## Which of the crystals that contain oxygen has the wanted shear modulus

The target is a shear modulus of 98 GPa, within 4 GPa. There are 11 crystals that contain oxygen to choose from. Candidates are calculated one by one, using PBEsol in VASP.

The table below shows the formation energy for each candidate. These values come from earlier calculations.

```
candidate	structure	formation energy (eV/atom)
CsLiO	Cmcm	-1.37
InCu3O2	R-3m	-0.44
AlNO4	P3_221	-1.12
CaCd3O4	Pm-3m	-1.59
NaCuO	P4/mmm	-0.91
BaHf2PbO6	Pmm2	-3.07
Y4Hf3TiO14	R-3m	-3.63
K2Na2I2O	I4/mmm	-1.35
AlInB2O6	R-3	-2.49
K2TaBiO6	Amm2	-1.95
MoO3	ReO3 type	-1.95
```

The choice is guided by earlier results. In crystals that contain oxygen, the formation energy and the shear modulus mostly move in opposite directions. A higher formation energy points to a lower shear modulus. The search begins with InCu3O2. The shear modulus is 10 GPa. This lies below the target. A lower formation energy should help. AlInB2O6 is taken next, with a formation energy of -2.49 eV/atom. The result is 100 GPa. This is the crystal we were looking for.